This search asks which of 12 crystals of space group C222 reaches a formation energy of -2.9031 eV/atom, within 0.0700 eV/atom. The formation energy is computed for a single candidate at each step, with r2SCAN in VASP. Earlier calculations give the mean nearest-neighbour distance of each candidate, listed below.

| candidate | mean nearest-neighbour distance (Å) |
|---|---|
| Hf3TaSi8 | 2.591 |
| Hf3VSi8 | 2.564 |
| AlGa2In2Sb5 | 2.707 |
| Zr2GeO6 | 1.844 |
| Hf3NbSi8 | 2.595 |
| Si11Ge | 2.495 |
| HfTi2VSi4Ge4 | 2.562 |
| In6SbAsP4 | 2.597 |
| Hf2CoNi3Si4 | 2.364 |
| WMo2Sn6 | 2.899 |
| ZrHfTi2S8 | 2.440 |
| ZrTaW2Si8 | 2.520 |

Earlier results for crystals of space group C222 show that those with a larger mean nearest-neighbour distance mostly have a higher formation energy. We use this to guide the choice.

The search begins with Hf3NbSi8, which gives -0.4904 eV/atom. Too high. We move to Zr2GeO6, whose mean nearest-neighbour distance is smaller at 1.844 Å, and get -2.8549 eV/atom. That lies close enough to -2.9031 eV/atom, so this is the crystal the search was meant to find.